**Search for the biaxial strain in the (0001) plane that gives LaLuO3 (P3m1) a target mean nearest-neighbour distance**

The question is at which biaxial strain in the (0001) plane the mean nearest-neighbour distance of LaLuO3 (P3m1) reaches 2.2733 Å, within 0.0005 Å. Calculations with PET-OMat-S in UPET answer it. The set of accessible settings is limited to -2, -1, 0, +1 and +2 %.

The first setting is 0 %. It yields 2.2776 Å. The current value is too high. It is known that stretching a crystal usually moves its atoms apart. The next setting is chosen on that basis. The run uses -1 %. It gives 2.2761 Å. A straight line through the last two runs reaches the target at about -2.9 %. The nearest available setting is -2 %. It gives 2.2734 Å. This lies within the tolerance. The search ends after three runs.